Search for the thickness of a film with (10-10) faces that brings the mean nearest-neighbour distance of InP (wurtzite) to 2.4801 Å, within 0.0020 Å, using LDA calculations in GPAW 26.7.0. Possible settings for the runs: 3.6, 7.1, 10.7 and 14.3 Å only.

First run at 14.3 Å: 2.4892 Å. An end setting was used first and its value is too high. Only one side is left to search, and 7.1 Å comes next, with 2.4677 Å. Between 7.1 Å and 14.3 Å the target must be crossed, so 10.7 Å next. Result: 2.4806 Å. That meets the target of 2.4801 Å within tolerance. No further runs needed.